# Matching a wanted band gap across crystals of space group I-43d

The task is to find, among 8 crystals of space group I-43d, a crystal whose band gap is 4.77 eV within 0.10 eV. Each candidate is calculated in turn with r2SCAN, using the unnamed code.

Before the search, the volume per atom of each candidate is known from previous calculations, as listed below.

| candidate | volume per atom (Å³) |
|---|---|
| La3Pt3Sb4 | 25.4 |
| Zr3N4 | 15.9 |
| Si3N4 | 9.6 |
| Zr3Ni3Sb4 | 18.8 |
| La3Pt3Bi4 | 26.8 |
| La3Au3As4 | 23.8 |
| Sn3N4 | 14.9 |
| Ge3N4 | 11.3 |

Among crystals of space group I-43d, a larger volume per atom mostly goes with a smaller band gap, as earlier results show. The search uses this to pick candidates. First comes Sn3N4, whose band gap is 0.54 eV. The value falls short of the target. A crystal with a smaller volume per atom is next, Si3N4 with 9.6 Å³, and it gives 4.74 eV. That meets the tolerance. The search ends here after two runs.